I searched 9 crystals of space group Pm-3m for one with a mean nearest-neighbour distance of 2.6340 Å, allowing 0.0300 Å either way. The mean nearest-neighbour distance of each candidate came from a separate LAK calculation in VASP.

The table below gives the mean atomic mass of each candidate, which was known in advance.

```
candidate,mean atomic mass (u)
Al4PN3,22.6
Mg4Se3O,43.8
La3MgO,91.4
Li4I3Br,61.0
Ca3SiN,32.5
MgPb3S4,96.8
Co3NiSi8,38.3
Mg4SeO3,28.0
Mg3SnO4,32.0
```

The choice is guided by earlier results for crystals of space group Pm-3m: in those, a higher mean atomic mass mostly came with a larger mean nearest-neighbour distance. Starting with Mg4SeO3, the calculated mean nearest-neighbour distance is 2.3273 Å. Since the value falls short, the next candidate is Li4I3Br, whose mean atomic mass of 61.0 u is higher. The result is 2.9928 Å. A linear estimate from the last two runs gives a mean atomic mass of roughly 43.2 u. The nearest crystal still available is Mg4Se3O (43.8 u), with a result of 2.6364 Å. This is close enough to the target of 2.6340 Å, so the search ends here, after three runs.